**Which pressure gives BaInP (I4_1md) the wanted lattice parameter c**

Runs with optB86b-vdW in VASP determine at which pressure the lattice parameter c of BaInP (I4_1md) equals 14.96 Å, within 0.02 Å. The search is limited to the settings 0, 1.5, 3 and 4.5 GPa.

At 0 GPa, the first calculation yields 15.27 Å. The current result is too high, and pressure usually shortens the lattice parameters. The next run therefore uses 1.5 GPa and yields 15.15 Å. A straight line through the two latest results meets the target near 3.9 GPa, so the next run uses 4.5 GPa and returns 14.95 Å. With the result inside the tolerance around the target of 14.96 Å, the search finishes after three runs.